I looked for the biaxial strain in the (001) plane that gives LaTiO3 (cubic perovskite) a density of 6.62 g/cm³, allowing 0.02 g/cm³ either way. The calculations use PBEsol in Quantum ESPRESSO. The available runs cover -2.4, -1.2, 0, +1.2 and +2.4 % and nothing in between.

At 0 % the result is 6.53 g/cm³. At this point the value was too low, and it is known that stretching a crystal usually lowers its density. Following that, I tried -2.4 %, which gave 6.73 g/cm³. A linear estimate gives about -1.1 %. The nearest available setting is -1.2 %, and there the value is 6.63 g/cm³. This result meets the target within the tolerance, and three runs were enough.

The table below gives every run, in the order in which I ran them.

```
strain (%)  density (g/cm³)
0                      6.53
-2.4                   6.73
-1.2                   6.63
```